Calculations with HSE06@PBE, run in GPAW 26.7.0, are used to find the strain along [010] under uniaxial stress that brings the minimum direct gap of Si2CO6 (C2) to 8.533 eV, allowing 0.010 eV either way. The crystal structures had already been relaxed with LDA before these calculations were made. Any answer has to come from a short list, since runs are available at -2.4, -1.2, 0, +1.2 and +2.4 % and nowhere in between.

We begin at 0 %, which yields 8.636 eV. Too high, then. Since one result says nothing about the direction of change, a further run follows at +2.4 %, producing 8.501 eV. Since the results at 0 % and +2.4 % bracket the target, we try +1.2 %, which sits between them, and obtain 8.571 eV. Neither +1.2 % nor +2.4 % will do, although the target of 8.533 eV sits between their results. These are neighbouring settings, so nothing in between is available. The best that can be offered is +2.4 %, at 8.501 eV, while a linear estimate places the ideal setting near +1.9 %.